To find a transverse speed of sound of 3.51 km/s, within 0.05 km/s, among 9 crystals that contain barium, we evaluate the candidates one at a time with MACE-MPA-0 in MACE 0.3.16.

Each candidate's mean atomic mass is known in advance, as the following table shows.

```
candidate	mean atomic mass (u)
BaSr2Ti2SnO9 (P3m1)	44.73
BaSiO3 (cubic perovskite)	42.68
Ba2SrZr3O9 (Pmm2)	52.00
Ba2PdPbO4 (I4/mmm)	81.53
Ba2SrSn3O9 (Cmmm)	57.49
Ba3Al3Si2Ge (R32)	69.08
BaGaBO4 (Pnma)	40.27
Ba4CaSn5O15 (P4/mmm)	56.92
Ba2NbBiO6 (P4/mmm)	67.25
```

For crystals that contain barium, earlier results link a higher mean atomic mass to a lower transverse speed of sound in most cases, and the search relies on this link.

We begin with Ba2NbBiO6 and obtain 2.70 km/s.

Since the value is too low, the search moves to Ba2SrZr3O9, whose mean atomic mass is lower at 52.00 u. Its result is 3.73 km/s.

A linear estimate calls for a mean atomic mass of about 55.26 u. The nearest candidate still untried is Ba4CaSn5O15, at 56.92 u, and its result is 3.53 km/s.

With this result, the search has found the crystal it looks for.